The question is at which share of Ga replaced by In the density of GaP (zinc blende) reaches 4.558 g/cm³, within 0.030 g/cm³. Calculations with PET-OMat-S in UPET 0.3.1 answer it. The set of accessible settings is limited to 0, 25, 50, 75 and 100 %.

The search starts at 0 %. The result is 4.006 g/cm³.

Step one took the extreme setting. The value came out too low. This leaves settings on a single side. 50 % is chosen next. The result is 4.343 g/cm³.

Drawing a straight line through the last two runs puts the target at about 82 %. The run is made at 75 %, as close as possible. It gives 4.474 g/cm³.

By a straight line through the last two points, the target lies near 91 %. 100 % is the nearest setting available. It yields 4.575 g/cm³.

With 4.575 g/cm³, the run at 100 % matches the target of 4.558 g/cm³. No further runs are needed.